Among 10 crystals of three elements, we look for a formation energy of -0.82 eV/atom, to within 0.08 eV/atom, running SevenNet-l3i5+D3(BJ) in SevenNet 0.13.0 for one candidate after another.

Each candidate's mean nearest-neighbour distance, known from earlier calculations, is shown in the table.

| candidate | structure | mean nearest-neighbour distance (Å) |
|---|---|---|
| SiGe2P3 | Cm | 2.31 |
| W2Se3S | P-3m1 | 2.50 |
| Sn4SeS7 | Pm | 2.59 |
| CaZrO3 | cubic perovskite | 2.24 |
| Zr2Se3S | P3m1 | 2.65 |
| PbZrO3 | P4mm | 2.15 |
| Mg2SnO4 | P-3m1 | 1.99 |
| ScAgS2 | R3m | 2.49 |
| Si3GeO8 | P2/m | 1.79 |
| MgIn2Te4 | I-4 | 2.81 |

Among crystals of three elements, earlier results show that a larger mean nearest-neighbour distance mostly goes with a higher formation energy, and the choice follows this.

For Sn4SeS7, the first candidate, the formation energy is -0.51 eV/atom. Above target, so the search moves to a smaller mean nearest-neighbour distance: ScAgS2 at 2.49 Å gives -1.33 eV/atom. From the last two results, a straight line points to a mean nearest-neighbour distance near 2.55 Å. Running W2Se3S, at 2.50 Å, gives -0.67 eV/atom. Outcome: no crystal found. The results and the guiding rule point to a mean nearest-neighbour distance between 2.49 Å and 2.50 Å for the wanted crystal, with -0.82 eV/atom as the aim, yet no untried candidate lies in that interval. Runs made: three runs. Closest result: -0.67 eV/atom, for W2Se3S.